# Finding the biaxial strain in its plane that gives TiS2 (single layer) a chosen film height

Using SevenNet-l3i5 in SevenNet, we look for the biaxial strain in its plane at which TiS2 (single layer) has a film height of 2.77 Å, give or take 0.01 Å. The available settings are 0, +1, +2 and +3 %. Calculations at any other setting cannot be requested.

We start at 0 % and obtain 2.84 Å. The first run used the setting at one end of the available range, and its result was too high. That leaves only the settings on one side, so the workflow moves on to +1 %, which gives 2.81 Å. A linear estimate based on the last two runs points to about +2.3 %. At +2 %, the closest setting available, we obtain 2.77 Å. This meets the target within the tolerance, and the search is complete after three runs.